The aim is to find the biaxial strain in the (0001) plane at which ZrNbN2 (P-6m2) has an in-plane stress of 4.7 GPa, to within 0.6 GPa. I use optB88-vdW in SIESTA. I can run calculations only at the following settings: -1, -0.5, +0.5 and +1 %.

At +0.5 %, the result is 2.9 GPa.

So far the result is too low. Because more stretching needs more tensile stress, the next run used +1 %. It gives 5.8 GPa.

I stop here without a hit. The target, 4.7 GPa, falls between the results for the adjacent settings +0.5 % and +1 %, and neither result is close enough. I record +1 % as the closest, with 5.8 GPa, and a linear estimate of about +0.81 % for the point where 4.7 GPa would be reached.